### Searching films that contain aluminium for a target ionisation energy

The aim is to find, among 12 films that contain aluminium, one with an ionisation energy of 5.1 eV (tolerance 0.1 eV). Candidates are calculated one by one using HSEsol in the unnamed plane-wave code. The calculations use structures previously relaxed with a different method, PBEsol.

The candidates and their band gaps, as obtained in earlier calculations, are as follows:

```
candidate	crystal structure	film	band gap (eV)
Al2GaInN4(100)	I-4	4.6 Å	1.6
Al2TeC(11-20)	R3m	9.1 Å	1.1
YAlO3(11-20)	R-3c	10.5 Å	5.7
Al4SbAsP2(11-20)	R3m	10.0 Å	0.9
GaAlP2(11-20)	R3m	11.6 Å	1.8
Sc3AlN4(010)	C2/m	4.6 Å	1.2
ScZnAlO4(11-20)	R3m	8.0 Å	4.7
Al3InSb3As(11-20)	R3m	17.3 Å	0.9
GaAlN2(11-20)	R3m	6.3 Å	3.2
NbAlO4(010)	Pnc2	6.9 Å	4.3
AlInSbAs(11-20)	P3m1	6.5 Å	1.2
InAlN2(11-20)	R-3m	6.2 Å	0.4
```

Earlier results for films that contain aluminium show that those with a larger band gap mostly have a higher ionisation energy, and this guided the choice of candidates.

1. The first candidate is GaAlP2(11-20), with an ionisation energy of 6.0 eV.
2. To bring the value down, a candidate with a smaller band gap is needed. Al4SbAsP2(11-20), whose band gap is 0.9 eV, gives 5.4 eV.
3. Taking the last two results as points on a straight line places the target at a band gap near 0.4 eV. With 0.4 eV, InAlN2(11-20) is the nearest remaining candidate. It gives 5.0 eV.

As this is close enough to the target of 5.1 eV, no further crystals were examined.